Search over biaxial strain in the (0001) plane for a target in-plane stress of Ga2AsN (P3m1)

The task was to determine at which biaxial strain in the (0001) plane Ga2AsN (P3m1) has an in-plane stress of 2.4 GPa to within 0.5 GPa. I answered it with r2SCAN runs in VASP 6.6.1. In this setup, runs are possible only at -2.4, -1.2, +1.2 and +2.4 %.

I began with a run at -2.4 %, which gave -5.5 GPa.

The value so far is too low. Since more stretching needs more tensile stress, I moved to +1.2 %, which gave 2.3 GPa.

The result lies within the tolerance of the target, so no further runs are needed.